## Search over biaxial strain in the (0001) plane for a target density of GaS (R-3m)

This search looks for the biaxial strain in the (0001) plane that gives GaS (R-3m) a density of 4.16 g/cm³ ± 0.01 g/cm³. The runs are made with LDA in the unnamed code. The available settings are limited to -2.4, -1.2, 0, +1.2 and +2.4 %.

The search starts at 0 %. The result is 4.10 g/cm³. So far the value is too low. It is known that stretching a crystal usually lowers its density. This points to -2.4 % as the next setting. The result is 4.24 g/cm³. A straight line through the last two runs reaches the target near -1.0 %. The nearest available setting is -1.2 %, which gives 4.17 g/cm³. This is within the tolerance of the target. The search ends with three runs in total.